**Tuning the band gap of CuBS2 (I-42d) by biaxial strain in the (001) plane**

Calculations with LDA, run in CP2K, were set up to find the biaxial strain in the (001) plane at which the band gap of CuBS2 (I-42d) reached 1.60 eV, give or take 0.01 eV. Only a fixed set of settings was available for the simulations: -0.5, 0, +0.5 and +1 %.

The first run, at 0 %, gave 1.65 eV. The first value was too high. Without knowing which way to move, we ran a second calculation at −0.5 %, which gave 1.71 eV. The last two runs, joined by a straight line, pointed to roughly +0.42 %. At +0.5 %, the closest setting on offer, the result was 1.60 eV. This result fell within the tolerance, so no further runs were needed. In all, the search took three runs.

The table that follows records all the runs in the order they took place.

| strain (%) | band gap (eV) |
|---|---|
| 0 | 1.65 |
| −0.5 | 1.71 |
| 0.5 | 1.60 |